Which of 12 crystals that contain arsenic has a Debye temperature of 268.40 K, within 8.00 K? We calculate the Debye temperature with MACE-MPA-0 in MACE, one candidate at a time.

Each candidate comes with a known mean atomic mass, shown in this table.

| candidate | structure | mean atomic mass (u) |
|---|---|---|
| Al3SbAs2 | Imm2 | 58.76 |
| AlGa3In2As3P3 | Cm | 65.29 |
| ScAs | rock salt | 59.94 |
| Ga5SbAs2N2 | P1 | 64.82 |
| K6BiAs | P4/mmm | 64.81 |
| Ga2In5As7 | R3m | 88.43 |
| La2As | I4/mmm | 117.58 |
| GaIn5SbAs5 | Cm | 95.02 |
| TiMnAsP | P3m1 | 52.18 |
| Al4Sb2AsP | R3m | 57.17 |
| Ga2B2SbAsN2 | Pm | 48.22 |
| InAs | wurtzite | 94.87 |

We pick candidates with one trend in mind. In earlier results for crystals that contain arsenic, a higher mean atomic mass mostly came with a lower Debye temperature.

For TiMnAsP, our first candidate, the calculation gives 409.28 K. That is too high, so the next candidate should have a higher mean atomic mass: Ga2In5As7, with 88.43 u. It gives 224.60 K. Too low. Next is AlGa3In2As3P3, whose mean atomic mass is lower, at 65.29 u. Its result is 311.74 K. This is where the search stops without a match. Going by the results so far and the rule we used to pick candidates, the crystal we want should have a mean atomic mass between 65.29 u and 88.43 u. None of the untried candidates falls in that window. The closest we got was AlGa3In2As3P3, with 311.74 K.